### Target lattice parameter c for Si3Sn (Fmm2): search over share of Si replaced by Ge

The search looks for the share of Si replaced by Ge that brings the lattice parameter c of Si3Sn (Fmm2) to 10.3452 Å within 0.0010 Å, using GFN1-xTB calculations in tblite. Each run must use one of the following settings: 0, 33.3, 66.7 and 100 %.

The search starts at 0 % with a result of 10.2910 Å. The first run was made at an end of the range, and its value falls short of the target. This leaves settings on one side only, and 66.7 %, run next, gives 10.3459 Å. That is close enough to 10.3452 Å, and no further runs are made. Interpolated setting for exactly 10.3452 Å: about 65.8 %.